The aim is a volume per atom of 13.50 Å³ for AlCu (R-3m), within 0.03 Å³, by changing the biaxial strain in the (0001) plane. Each setting was calculated with MACE-MPA-0, using MACE. Keep in mind that we can only run the calculations at -3, -2, -1 and 0 %, so the answer has to be one of those settings.

The first run, at 0 %, gives 13.68 Å³. The current result is too high, and stretching a crystal usually gives it more volume. Putting those two together, the next setting to try was -2 %. It gave 13.31 Å³. If the value changed linearly, the target would be reached near -1.0 %. So the next run is at -1 %, the nearest setting available, giving 13.49 Å³. This is close enough to the target of 13.50 Å³, and the search ends after three runs.